Consider Lu4PdGe8 (Pmm2). Calculations with LDA in VASP are used to find the pressure at which its density equals 10.3 g/cm³, to within 0.1 g/cm³. Runs are available only at 0, 2.5, 5 and 10 GPa, and no intermediate settings may be used.

At 0 GPa, the starting point, the result is 9.5 g/cm³. At this stage the value is too low. It is known that pressure raises the density, and so the setting 2.5 GPa should bring the value closer to the target. The run gives 9.7 g/cm³.

A straight line through the last two runs reaches the target at about 10.0 GPa. The nearest available setting is 10 GPa, and it gives 10.3 g/cm³. The result lies within the tolerance, and the search for 10.3 g/cm³ is complete after three runs.

For reference, every run from this exercise is collected in the following table in the order it was carried out.

| pressure (GPa) | density (g/cm³) |
|---|---|
| 0 | 9.5 |
| 2.5 | 9.7 |
| 10 | 10.3 |